Problem: which of 13 crystals of three elements has a minimum direct gap of 2.82 eV, within 0.10 eV? The minimum direct gap is calculated with PBE0@PBE in GPAW, one candidate at a time. All structures come from an earlier relaxation with PBE+D3(BJ), a different method. Known in advance is the mean atomic mass of every candidate:

| candidate | structure | mean atomic mass (u) |
|---|---|---|
| W3MoS8 | P-6m2 | 75.33 |
| Mg4AsI5 | I4/mmm | 80.66 |
| Mo4Se7S | Cm | 80.72 |
| Sn4SeS7 | P3m1 | 64.85 |
| Sb4Se3S3 | Pmn2_1 | 82.01 |
| InTeI | P2_1/c | 123.11 |
| SiSnS4 | P2/m | 45.84 |
| Rb5PI2 | P4/mmm | 89.01 |
| Zn2SO4 | P2/c | 32.40 |
| LaTeCl | P6_3mc | 100.65 |
| AlB7N8 | Amm2 | 13.42 |
| CdPbO2 | P4mm | 87.90 |
| AlGaO3 | R3m | 28.94 |

For crystals of three elements, earlier results suggest that a higher mean atomic mass mostly comes with a smaller minimum direct gap. The candidates are picked with this in mind.

First comes AlB7N8. Its minimum direct gap is 5.19 eV.

To bring the value down, Mg4AsI5 is taken next, since its mean atomic mass is higher (80.66 u). The result is 2.82 eV.

Here the crystal meets the target of 2.82 eV, and no further candidates need checking.